We search for the biaxial strain in the (001) plane at which the density of LiInCd2Se4 (I-42m) reaches 5.033 g/cm³ within 0.010 g/cm³, computing each run with r2SCAN in VASP 6.6.1. The setup permits runs at -3, -1.5, 0, +1.5 and +3 %. No intermediate or further settings enter the calculation.

We begin with a run at 0 %. It gives 4.979 g/cm³.

The current value is too low. Since stretching a crystal usually lowers its density, the search moves to -3 %, which gives 5.094 g/cm³.

Drawing a straight line through the last two results, we expect the target at about -1.4 %. The run at -1.5 %, the nearest setting, yields 5.032 g/cm³.

This lies within the tolerance, and the search ends after three runs.

The table below lists all runs described above, in the order in which we make them.

| strain (%) | density (g/cm³) |
|---|---|
| 0 | 4.979 |
| -3 | 5.094 |
| -1.5 | 5.032 |